This memo tracks a search over 10 crystals that contain aluminium. Target Debye temperature: 410.9 K, within 20.0 K. Runs use PET-OMat-S in UPET 0.3.1, one crystal at a time.

The table lists the known mean atomic mass of each candidate.

| candidate | structure | mean atomic mass (u) |
|---|---|---|
| Ca2NbAlS6 | R3 | 39.2 |
| Ti6CrAlC4 | P-6m2 | 34.5 |
| Al4CuIr | P4/mmm | 60.6 |
| Al2Ga2Sb3P | Cmm2 | 73.7 |
| GaAlAs2 | P4/mmm | 61.6 |
| Al3PN2 | I-4m2 | 23.3 |
| AlGa5As5N | Pm | 63.7 |
| Al5CuWMo | P4/mmm | 59.8 |
| AlAgPtRh | Pmmm | 108.2 |
| AlIn2Sb3 | I-4m2 | 103.7 |

For crystals that contain aluminium, earlier results show a trend: those with a higher mean atomic mass mostly have a lower Debye temperature. The search uses this. First candidate: Al3PN2. Its Debye temperature is 706.4 K. The result is above target. We move to a higher mean atomic mass and pick Al2Ga2Sb3P (73.7 u). Result: 289.2 K. The last two results, on a straight line, point to a mean atomic mass of about 59.0 u. Al5CuWMo (59.8 u) is nearest and gives 519.2 K. A linear estimate puts the target at about 66.3 u in mean atomic mass. The nearest candidate left is AlGa5As5N, with 63.7 u. Result: 345.2 K. Below target. Next candidate: Al4CuIr, whose mean atomic mass is lower at 60.6 u. Result: 367.1 K. The search ends here without a match. The expected mean atomic mass lies between 59.8 u and 60.6 u. This follows from the data collected and the rule used to pick candidates. The untried candidates all lie outside this range. Al4CuIr came closest, with 367.1 K.